# Searching point defects in crystals that contain tin for a chosen substitution energy

Among 10 point defects in crystals that contain tin, we search for one whose substitution energy equals 1.985 eV to within 0.080 eV. Each candidate is calculated in turn with LDA in VASP 6.6.1.

For each candidate, the table below lists the change in volume per atom obtained in earlier calculations.

\begin{tabular}{lrrr}
\hline
candidate & crystal structure & defect & change in volume (\%) \\
\hline
Ba2SrSn3O9 & P-3m1 & Cl-doped, cell of 30 atoms & 5.984 \\
Ge2SnTe2Se & P3m1 & Sb-doped, cell of 24 atoms & 1.239 \\
ZnSnP2 & I-42d & Au-doped, cell of 32 atoms & 0.449 \\
Sn2TeSe & R-3m & In-doped, cell of 28 atoms & -0.475 \\
SiGe3Sn2 & P3m1 & Sb-doped, cell of 24 atoms & 0.731 \\
AgAu2Sn & P-6m2 & Pb-doped, cell of 32 atoms & 0.537 \\
ZrSnS4 & Imma & Se-doped, cell of 24 atoms & 0.610 \\
Si2GeSn & P3m1 & As-doped, cell of 32 atoms & 0.130 \\
Sn4SeS7 & R3m & As-doped, cell of 24 atoms & 0.093 \\
SnO2 & P4\_2/mnm & In-doped, +3\% biaxial strain in the (001) plane, cell of 24 atoms & 0.642 \\
\hline
\end{tabular}

Earlier results for point defects in crystals that contain tin show that those with a larger change in volume per atom mostly have a higher substitution energy. This trend guides the choice among the candidates.

For In-doped SnO2, the first candidate, the calculated substitution energy is 2.299 eV. This is too high, so a crystal with a smaller change in volume per atom is chosen next: As-doped Sn4SeS7, with a change in volume per atom of 0.093 %. It gives 1.991 eV. That crystal meets the target within the tolerance, so the search concludes here, having taken two runs.